Question: at which biaxial strain in the (0001) plane does the volume per atom of GaN (wurtzite) reach 11.784 Å³, within 0.020 Å³? I answer it with Stillinger-Weber calculations in LAMMPS 22 Jul 2025. I can only run the calculations at 0, +1, +2 and +3 %.

Starting point: 0 %, giving 11.483 Å³. Stretching a crystal usually gives it more volume. With the current value too low, that points me to +1 %, and the run there gives 11.636 Å³.

The linear estimate from the last two runs is about +2.0 %. Nearest setting available: +2 %. Result: 11.787 Å³. This is close enough to 11.784 Å³, and the search ends.